# Searching crystals of space group P3m1 for a wanted mean nearest-neighbour distance

Task: which of 12 crystals of space group P3m1 has a mean nearest-neighbour distance of 2.06 Å, within 0.03 Å? We calculate the mean nearest-neighbour distance with LDA in CP2K 2026.2, one candidate at a time.

The table below lists the known mean atomic mass of each candidate.

| candidate | mean atomic mass (u) |
|---|---|
| Al2PN | 24.7 |
| Ti4Te3Se3S2 | 72.9 |
| CoNi3SiGe | 56.0 |
| Ga4SbAs3 | 78.2 |
| HgCdTe2 | 142.1 |
| MgCdNF | 42.4 |
| SiGe3 | 61.5 |
| Ga2AsN | 57.1 |
| ScGaTe3 | 99.5 |
| GaInGe2Te5 | 107.5 |
| GaIn3Se3S | 85.4 |
| Al2SbP | 51.7 |

Which candidate comes next? For crystals of space group P3m1, earlier results help. A higher mean atomic mass there mostly means a larger mean nearest-neighbour distance. We start with GaInGe2Te5. Its mean nearest-neighbour distance comes out as 2.84 Å. This is too high. So we pick a crystal with a lower mean atomic mass: Al2PN, with 24.7 u. It gives 2.01 Å. A straight line through the last two results reaches the target at a mean atomic mass of about 29.7 u. The nearest remaining candidate is MgCdNF, with 42.4 u. We get 2.04 Å. This is the crystal we were looking for.